## Crystals that contain gallium: identification of a crystal with a target mean nearest-neighbour distance

Which of 8 crystals that contain gallium has a mean nearest-neighbour distance of 2.136 Å within 0.020 Å? Candidates are calculated one after the other with MACE-MPA-0 in MACE. The mean atomic mass of each candidate is already known and is listed below.

| candidate | mean atomic mass (u) |
|---|---|
| Ga3InAs4 (P3m1) | 78.0 |
| AlGa3In4N8 (P3m1) | 50.5 |
| GaInBi2O6 (R3) | 69.8 |
| La2AlGaNi8 (P-6m2) | 70.3 |
| Al2Ga2AsPN2 (P1) | 40.9 |
| Sc6Ga2O (Fm-3m) | 47.2 |
| Al2GaBN4 (Aem2) | 23.8 |
| GaInBi2S6 (P-6m2) | 79.5 |

For crystals that contain gallium, earlier results indicate that a higher mean atomic mass mostly goes with a larger mean nearest-neighbour distance. The next candidate is chosen on this basis.

First run: Ga3InAs4, with a mean nearest-neighbour distance of 2.510 Å. Since the value is above the target, AlGa3In4N8 is chosen next for its lower mean atomic mass of 50.5 u. It yields 2.033 Å. Since the value is below the target, GaInBi2O6 is chosen next for its higher mean atomic mass of 69.8 u. It yields 2.124 Å. This is the required crystal. The search is complete after three runs.